# Finding the biaxial strain in the (001) plane that gives WSiC2 (I-42d) a chosen in-plane stress

The goal here is to find the biaxial strain in the (001) plane at which WSiC2 (I-42d) has an in-plane stress of 2.282 GPa, within 0.400 GPa. We answer this with MACE-MPA-0, using MACE 0.3.16. Calculations are available at -2, -1, +1 and +2 % and at no other settings.

As a starting point, we take -1 %. The result is -2.220 GPa. At this point the value is too low. It is known that more stretching needs more tensile stress, so the search moves to +2 %. The result there is 4.457 GPa. A linear estimate from the last two runs puts the target near +1.0 %. The nearest setting we can use is +1 %. It gives 2.260 GPa. That is close enough to 2.282 GPa, and no further runs are needed.